Adjusting strain along [001] under uniaxial stress to reach a target volume per atom in Zr2HfTiO8 (P-42m)

Calculations at the PBEsol level in VASP are used here to find at which strain along [001] under uniaxial stress the volume per atom of Zr2HfTiO8 (P-42m) equals 10.64 Å³, within 0.01 Å³. For now, the runs are limited to the settings -3, -2, -1 and 0 %.

The search begins at 0 %, which gives 10.68 Å³. So far the result is too high. It is known that stretching a crystal usually gives it more volume. Following this, the search moves to -1 % and obtains 10.64 Å³. Being within the tolerance, this result concludes the search.